Finding the shear strain between [11-20] and [1-100] that gives WMo3Se4S4 (P3m1) the wanted mean nearest-neighbour distance

Calculations with PET-OMAD-S+D3(BJ) in UPET were used to determine the shear strain between [11-20] and [1-100] for which WMo3Se4S4 (P3m1) reaches a mean nearest-neighbour distance of 2.416 Å, within 0.001 Å. The available runs are restricted to 0, +1.8, +3.6 and +5.4 %, and intermediate settings were not computed.

At 0 %, the starting point, the result is 2.433 Å. With the first run at an extreme setting giving too high a value, there was only one way to go, and +3.6 % was run next, giving 2.421 Å.

The last two runs, joined by a straight line, suggest roughly +5.1 %, and the nearest setting we could use, +5.4 %, yields 2.416 Å. The result falls within the tolerance, so no further runs are needed. In total the search took three runs.